At which strain along [010] under uniaxial stress does the volume per atom of ZrHf3SeS7 (Cm) equal 21.632 Å³, within 0.030 Å³? PET-OMat-S+D3(BJ) calculations in UPET 0.3.1 are used to answer this. Runs are available at -2.4, -1.2, 0, +1.2 and +2.4 % and at no intermediate or further settings.

A first run at 0 % results in 21.985 Å³. Because stretching a crystal usually gives it more volume, a value that is too high indicates which side to search. The next setting was -2.4 %, and the result was 21.640 Å³. This is within the tolerance, so the search ends after two runs.